## Selection among bismuth-doped crystals of a crystal with a prescribed substitution energy

A substitution energy of 1.61 eV, within 0.20 eV, is to be found among 10 bismuth-doped crystals. Calculations with HSE06 in the unnamed code are carried out for one candidate at a time. From earlier calculations, the distance to the site's neighbours is known for each of the candidates. The table below gives these values.

```
candidate,crystal structure,defect,mean distance to neighbours (Å)
Mg2SiO4,P-3m1,"Bi-doped, cell of 42 atoms",2.08
IrSn2,fluorite,"Bi-doped, cell of 24 atoms",2.80
In4CuAg3Te8,P-4,"Bi-doped, cell of 32 atoms",2.83
CdSiP2,I-42d,"Bi-doped, cell of 40 atoms",2.76
Ti,P6/mmm,"Bi-doped, cell of 36 atoms",2.93
In2Ge2O7,C2/m,"Bi-doped, cell of 33 atoms",2.07
Sr4SnO6,R-3c,"Bi-doped, cell of 44 atoms",2.24
ScInTe2,R3m,"Bi-doped, cell of 28 atoms",3.03
SiB3,Imma,"Bi-doped, cell of 64 atoms",2.20
V,bcc,"Bi-doped, cell of 32 atoms",2.75
```

Earlier results for bismuth-doped crystals show that those with a larger distance to the site's neighbours mostly have a lower substitution energy. This is used to guide the choice of candidates.

The calculation is first performed for Bi-doped Mg2SiO4, yielding a substitution energy of 8.47 eV. This result is too high, so a crystal with a larger distance to the site's neighbours is taken next: Bi-doped ScInTe2, with a distance to the site's neighbours of 3.03 Å. It gives 1.74 eV. This crystal is therefore the one that was sought, and the search ends.